The task is to find the strain along [100] under uniaxial stress at which the volume per atom of Ga3InO6 (Cm) reaches 11.70 Å³, within 0.01 Å³. This is answered by calculations with GFN1-xTB in tblite. Only the settings -3, -2, -1 and 0 % are available for the runs.

The initial calculation at 0 % yields 11.85 Å³. With the value too high, the choice of the next setting follows from physics: stretching a crystal usually gives it more volume. The run at -1 % gives 11.80 Å³. A linear estimate from the last two results places the target at about -3.0 %. The closest setting available, -3 %, gives 11.70 Å³. This lies within the tolerance of the target value, and no further runs are needed.